We want to find, among 8 crystals that contain scandium, a crystal with a band gap of 4.89 eV, allowing 0.20 eV either way. The band gap is calculated for one candidate after another with r2SCAN in the unnamed plane-wave code.

Before we start, it helps to look at the shortest interatomic distance of each candidate, which is known from earlier calculations.

| candidate | shortest distance (Å) |
|---|---|
| ScAgSe2 (P-3m1) | 2.72 |
| RbScS2O8 (P-3m1) | 1.45 |
| KScMo2O8 (P-3m1) | 1.72 |
| NaScTl2F6 (Fm-3m) | 2.02 |
| ScCl3 (ReO3 type) | 2.48 |
| Cs2NaScCl6 (Fm-3m) | 2.49 |
| ScAl2 (cubic Laves) | 2.67 |
| ScAl3 (Cu3Au type) | 2.89 |

Among crystals that contain scandium, earlier results show that the band gap is mostly smaller when the shortest interatomic distance is larger. This guides our choice of candidate.

To begin, we take ScAgSe2, which gives 0.98 eV.

To bring the value up toward the target, we try KScMo2O8, with a smaller shortest interatomic distance of 1.72 Å. The result is 4.11 eV.

If the shortest interatomic distance and the result were linked by a straight line, the target would sit at about 1.47 Å. We choose RbScS2O8, whose shortest interatomic distance of 1.45 Å is closest, and get 4.75 eV.

This lies within the tolerance, so the search ends with this crystal.